**Which of the crystals that contain bromine has the wanted band gap**

Here the question is which of 9 crystals that contain bromine gives a band gap of 6.11 eV. A deviation of 0.20 eV is allowed. The band gap is calculated candidate by candidate, using PBE0@PBE in GPAW 26.7.0. The structures came from an earlier relaxation. That relaxation used LDA.

No calculation is needed for the mean atomic mass. It is known for every candidate, as listed.

| candidate | structure | mean atomic mass (u) |
|---|---|---|
| K4IBrCl2 | P2/c | 54.3 |
| K2BrCl | R-3m | 48.4 |
| Ba2Br2O | Ibam | 90.1 |
| Sr4SiIBr3 | P-43m | 82.8 |
| RbKIBr | R3m | 82.8 |
| Ca4SiIBr3 | P-43m | 61.7 |
| K4IBrCl2 | P2/m | 54.3 |
| CsPbBr2F | P4/mmm | 103.8 |
| CsPbBr3 | I4/mcm | 116.0 |

Earlier results cover crystals that contain bromine. In them, the band gap is mostly smaller where the mean atomic mass is higher. This helps decide which candidate to try.

The search begins with CsPbBr2F. The band gap is 3.04 eV.

That is too low. So the next crystal should have a lower mean atomic mass. The choice is Ca4SiIBr3, with a mean atomic mass of 61.7 u. It gives 1.73 eV.

Against the rule of thumb, Ca4SiIBr3 moved the result away from the target. The mean atomic mass is not the only factor. The search continues. Since the result is too low, we move to K2BrCl, whose mean atomic mass of 48.4 u is lower. Its result is 6.85 eV.

The result is above the target. A crystal with a higher mean atomic mass is needed. K4IBrCl2 (P2/c) has a mean atomic mass of 54.3 u, and it gives 6.11 eV.

The search ends here. This crystal is the one sought.